For Ba2TiPbO6 (Amm2), the band gap depends on the biaxial strain in the (001) plane. The search seeks a band gap of 0.79 eV, within 0.02 eV. The calculations use GPAW 26.7.0 with r2SCAN. Runs can be made at -0.75, 0, +0.75 and +1.5 % only.

The search starts at 0 %. This gives 1.00 eV. The value is above the target. The direction is not yet known, so a second run follows at +0.75 %. The result is 0.91 eV. A linear estimate from the last two runs puts the target near +1.75 %. The closest setting is +1.5 %, which gives 0.79 eV. This is within the tolerance, and the search ended.